At which share of As replaced by N does the entropy at 298 K of InAs (zinc blende) come to 38.94 J/(K·mol of atoms), within 0.80 J/(K·mol of atoms)? This is determined with PBEsol in VASP 6.6.1. The accessible settings are limited to 0, 25, 50, 75 and 100 %.

At 50 %, the first run yields 32.76 J/(K·mol of atoms). This is too low, and one run does not show which way to go, so a second run is made at 0 %. It gives 39.15 J/(K·mol of atoms). The target of 38.94 J/(K·mol of atoms) is thus met within tolerance, after two runs. Interpolation between the runs places exactly 38.94 J/(K·mol of atoms) at about 1.6 %.